The task is to find which of 14 crystals that contain hafnium has a formation energy of −1.5033 eV/atom, within 0.1000 eV/atom. The formation energy is calculated for one candidate at a time with SevenNet-l3i5 in SevenNet. The mean nearest-neighbour distance of each candidate is known from earlier calculations and is listed below.

```
candidate	structure	mean nearest-neighbour distance (Å)
HfGe2SnO6	P4/mmm	2.1642
Hf2AlW2C3	P-3m1	2.2844
Zr2HfNbO8	Amm2	2.0728
Hf2Pb3O7	I4/mmm	2.2053
Sr2HfNbO6	I4/m	2.1803
Zr2HfTiO8	Pmm2	2.0398
HfTiO4	C2/m	1.9202
Hf4CrCN4	R3m	2.2221
ScHf5	P-62m	3.1512
SrHf2CdO6	Fm-3m	2.2316
ZrHfPb2O6	P4/mmm	2.2553
HfTiMo2Si8	Pm	2.5098
KScHf2O6	Amm2	2.1004
HfSiGe2O8	P3	1.7135
```

Earlier results for crystals that contain hafnium show that those with a larger mean nearest-neighbour distance mostly have a higher formation energy. This trend guides the choice of candidates here. First, HfTiMo2Si8 was calculated, giving −0.4877 eV/atom. As the value is too high, the search moved to a smaller mean nearest-neighbour distance, choosing Hf4CrCN4 (2.2221 Å). The calculation gave −1.3236 eV/atom. A linear estimate from the last two results placed the target at a mean nearest-neighbour distance of about 2.1603 Å. The nearest candidate left was HfGe2SnO6 (2.1642 Å), which gave −1.5447 eV/atom. The result matches the target of −1.5033 eV/atom, so this is the crystal that was looked for. The search took three runs.